# Target minimum direct gap among crystals that contain chlorine

The task is to find, among 14 crystals that contain chlorine, a crystal with a minimum direct gap of 4.5 eV, within 0.2 eV. Candidates are calculated one at a time with r2SCAN+D4 in VASP 6.6.1.

Values of volume per atom for all candidates are available from previous calculations:

| candidate | structure | volume per atom (Å³) |
|---|---|---|
| NaCl | rock salt | 21.414 |
| CdCl2 | R-3m | 24.894 |
| Li6BrClO2 | P4/mmm | 11.694 |
| Ag5PS4Cl2 | Amm2 | 21.080 |
| BeCl2 | Ibam | 22.037 |
| BiSCl | Pnma | 26.012 |
| NaInCl4 | P3m1 | 24.370 |
| LiCl | wurtzite | 20.173 |
| Cd3Bi2S2Cl8 | C2/m | 26.081 |
| Cu2ICl | P4mm | 22.427 |
| LaClO | P4/nmm | 19.381 |
| LiCl | zinc blende | 20.157 |
| Ag2ICl | P4mm | 25.875 |
| LiCl | I4/mmm | 19.947 |

In earlier results for crystals that contain chlorine, the minimum direct gap is mostly smaller when the volume per atom is larger. This relation is used to select the next candidate.

First, BeCl2 is calculated. Its minimum direct gap is 7.4 eV.

The value lies above the target, so Cd3Bi2S2Cl8, whose volume per atom is larger at 26.081 Å³, is calculated next. It gives 3.1 eV.

Drawing a straight line through the two latest results gives a volume per atom of roughly 24.764 Å³. Among the candidates left, CdCl2 (24.894 Å³) is closest and gives 4.3 eV.

This crystal therefore meets the criterion, and the search stops after three runs.